This search asks which strain along [010] under uniaxial stress gives Si3C2 (Cm) a uniaxial stress of 3.724 GPa, with a tolerance of 0.400 GPa. The answer comes from a series of calculations with PBE in VASP. Only -1.6, -0.8, +0.8 and +1.6 % are available as settings for the runs, and any answer must be chosen from among them.

The first run is made at +0.8 % and gives a value of 1.992 GPa. Since the result so far is too low and since more stretching needs more tensile stress, the sensible next step is +1.6 %. Running it gives 3.861 GPa. That result is close enough to the target, 3.724 GPa, and the search ends after two runs.